This workflow searches 10 crystals of three elements for a minimum direct gap of 1.2 eV, accepting results within 0.1 eV. Each candidate is calculated in turn with PBE+U in VASP. All structures were first relaxed with PBE and then used unchanged in the calculations.

For all candidates, the mean atomic mass is available in advance:

| candidate | mean atomic mass (u) |
|---|---|
| Ti2N2O (Cc) | 28 |
| CuAgBr2 (R3m) | 83 |
| HfMoO5 (I4mm) | 51 |
| ZnWO3 (C2/m) | 59 |
| W3MoO12 (P4) | 52 |
| Zn2As2O7 (C2/m) | 36 |
| SrSnO3 (cubic perovskite) | 51 |
| ZnGeN2 (Pna2_1) | 42 |
| Co7AgO8 (R-3m) | 41 |
| GeSn3O8 (Pmmm) | 46 |

The search draws on a trend seen in earlier results for crystals of three elements, where a higher mean atomic mass mostly comes with a smaller minimum direct gap. The calculation for ZnWO3, the first candidate, yields a minimum direct gap of 0.4 eV. The result lies below the target. We therefore move to a lower mean atomic mass and try Co7AgO8 (41 u), which gives 2.0 eV. Since the value is too high, HfMoO5 is tried next because of its higher mean atomic mass of 51 u. Its result is 1.2 eV. With this result inside the tolerance, the crystal sought has been found.